**Screening crystals of three elements by maximum zone-centre phonon frequency without LO shift**

Goal: among 13 crystals of three elements, one with a maximum zone-centre phonon frequency without LO shift of 607 cm⁻¹, within 20 cm⁻¹. Candidates run one by one with SevenNet-l3i5 in SevenNet 0.13.0.

The volume per atom of each candidate is known from earlier calculations.

| candidate | structure | volume per atom (Å³) |
|---|---|---|
| InNiSb2 | P-4m2 | 28.2 |
| Y2ZnPt | P4/mmm | 22.4 |
| TiIr3O8 | C2/m | 11.0 |
| Cu3SeO2 | P-6m2 | 13.8 |
| Pb3SeS2 | I4/mmm | 28.1 |
| Lu3In2N5 | C2/m | 13.2 |
| LuYF6 | P2/m | 14.5 |
| NiSiGe | P6_3/mmc | 13.9 |
| TiNbCu2 | P2/m | 14.7 |
| CsAg3O2 | P-3m1 | 26.2 |
| GeSnPb2 | P3m1 | 35.0 |
| NaCuAs | P6_3/mmc | 20.7 |
| Zr4NbO10 | Immm | 11.3 |

In earlier results for crystals of three elements, the maximum zone-centre phonon frequency without LO shift is mostly lower when the volume per atom is larger. This is used to pick candidates.

Start with Lu3In2N5. Its maximum zone-centre phonon frequency without LO shift is 545 cm⁻¹.

That is too low, so the next candidate has a smaller volume per atom: TiIr3O8, with 11.0 Å³. It gives 708 cm⁻¹.

The last two results, joined by a straight line, reach the target at a volume per atom of approximately 12.4 Å³. The next candidate is therefore Zr4NbO10 (11.3 Å³), giving 619 cm⁻¹.

This crystal meets the target of 607 cm⁻¹ within tolerance. Search ends.